Using Quantum ESPRESSO 7.5 with PBEsol, runs at several values of the pressure are made until the lattice parameter c of LiBr (wurtzite) is within 0.0200 Å of 6.3388 Å. Runs are available only at the following settings: 0, 1.5, 3 and 4.5 GPa.

The search starts at 0 GPa, which gives 6.6082 Å. The value so far is too high. Since pressure usually shortens the lattice parameters, the next setting to try is 1.5 GPa, and it gives 6.4589 Å.

A linear estimate from the last two runs points to about 2.7 GPa. The run is made at 3 GPa, the nearest available setting, and yields 6.3364 Å. That falls within the tolerance, which completes the search in three runs.